Search among oxygen-doped crystals for a specified change in volume per atom

Among 12 oxygen-doped crystals, a crystal with a change in volume per atom of -0.34 % ± 0.05 % is sought. Candidates are calculated one after another using Quantum ESPRESSO at the PBE level. The distance to the site's neighbours of each candidate is known from earlier calculations and is listed below.

| candidate | crystal structure | defect | mean distance to neighbours (Å) |
|---|---|---|---|
| YSc2N3 | C2/m | O-doped, cell of 24 atoms | 2.381 |
| ZrC | rock salt | O-doped, cell of 32 atoms | 2.396 |
| YScGaN3 | P3m1 | O-doped, −3% biaxial strain in the (0001) plane, cell of 24 atoms | 2.319 |
| AlGa2AsP2 | Imm2 | O-doped, cell of 30 atoms | 2.266 |
| ZrTiN2 | P4/mmm | O-doped, cell of 32 atoms | 2.312 |
| ZrTi3N4 | Cmmm | O-doped, cell of 32 atoms | 2.270 |
| HfCrCN | Cm | O-doped, cell of 32 atoms | 2.300 |
| Zr3Sn3N8 | R-3m | O-doped, cell of 28 atoms | 2.258 |
| GaAl3N4 | Pm | O-doped, cell of 32 atoms | 2.027 |
| CsLaNF | R3m | O-doped, cell of 28 atoms | 2.458 |
| AlGa4InN6 | P3m1 | O-doped, cell of 48 atoms | 2.037 |
| YScAlN3 | P3m1 | O-doped, cell of 24 atoms | 2.271 |

Among oxygen-doped crystals, a larger distance to the site's neighbours has mostly been found together with a smaller change in volume per atom in earlier results, and the search is guided accordingly. O-doped HfCrCN was calculated first and yielded 0.05 %. Since the value was above the target, O-doped YSc2N3 was tried next, with a larger distance to the site's neighbours of 2.381 Å. The result was -0.36 %. With this result inside the tolerance, the search among the crystals was concluded after two runs.